### Dependence of the volume per atom of B5As2P3 (R3m) on the strain along [0001] under uniaxial stress

At what strain along [0001] under uniaxial stress does the volume per atom of B5As2P3 (R3m) come to 12.52 Å³, within 0.03 Å³? To find out, calculations were run with PET-OMAD-S in UPET. Calculations are available only at the settings -3, -1.5, 0, +1.5 and +3 %.

Starting at 0 %, the calculation produces 12.37 Å³.

It is established that stretching a crystal usually gives it more volume. Since the value so far is too low, the search moved to +1.5 %, where the calculation gave 12.51 Å³. At +1.5 %, the value of 12.51 Å³ lies within the tolerance, so +1.5 % is the answer. In total, two runs were needed.